**Tuning the strain normal to the plane of SiGe (P-3m1) by biaxial strain in the (0001) plane**

The question for SiGe (P-3m1) is which biaxial strain in the (0001) plane puts its strain normal to the plane at -1.04 %, allowing 0.10 % either way. We find out with Tersoff calculations in LAMMPS. The settings available for the runs were -2.4, -1.2, +1.2 and +2.4 %, and no others.

Starting with -2.4 %, we get 1.20 %. The value so far is too high. Since a crystal that is stretched in a plane usually gets thinner across it, the next setting should lie on the side that corrects this, so we try -1.2 %, which gives 0.57 %. A straight line through the last two runs reaches the target at about +1.9 %. The nearest available setting is +2.4 %, which gives -1.01 %. That is close enough to the target of -1.04 %, and the search stops after three runs.